### Matching a band gap within crystals that contain gallium

This search goes through 10 crystals that contain gallium until one reaches a band gap of 0.5 eV within 0.1 eV. Calculations use PBE in VASP, one candidate at a time. All calculations start from structures relaxed with PBEsol. The mean atomic mass is available for each candidate beforehand:

| candidate | mean atomic mass (u) |
|---|---|
| AlGaO3 (Cm) | 28.9 |
| ScAl2Ga3N6 (P31m) | 32.7 |
| GaIn4SbAs4 (Imm2) | 95.0 |
| GaIn3AsN3 (P3m1) | 66.4 |
| AlGaIn2O6 (R3) | 42.2 |
| YScTa2Ga4As4 (C222) | 89.5 |
| Ga2InN3 (Cmc2_1) | 49.4 |
| GaInN2 (Cm) | 53.1 |
| Al2Ga3InAsN5 (P3) | 43.6 |
| Al2GaInS6 (Cm) | 43.1 |

Previous results for crystals that contain gallium show mean atomic mass and band gap moving in opposite directions in most cases, with a higher mean atomic mass usually paired with a smaller band gap. This guides the selection.

The search begins with Ga2InN3, whose band gap is 1.1 eV. Since the value is too high, we choose GaIn3AsN3, whose mean atomic mass is higher at 66.4 u. The result is 0.0 eV. A linear estimate from the last two results points to a mean atomic mass near 58.7 u. The closest remaining candidate is GaInN2, at 53.1 u, with a result of 0.5 eV. It is the crystal that was looked for, found after three runs.